Adjusting the biaxial strain in the (111) plane to set the mean nearest-neighbour distance of BaTiO3 (cubic perovskite)

The question here is which biaxial strain in the (111) plane brings the mean nearest-neighbour distance of BaTiO3 (cubic perovskite) to 2.1552 Å within 0.0020 Å, and we address it with PBE in GPAW. Because the runs could be performed only at -3, -2, -1 and 0 %, the search for the wanted value is restricted to these settings.

We begin at 0 %, which yields 2.1816 Å. The value so far was too high. Because stretching a crystal usually moves its atoms apart, the next run used -1 %, which gave 2.1681 Å. The straight line through the two latest points crosses the target at about -2.0 %, and the nearest available setting, -2 %, yields 2.1547 Å. This meets the target of 2.1552 Å within the tolerance, and the search stops.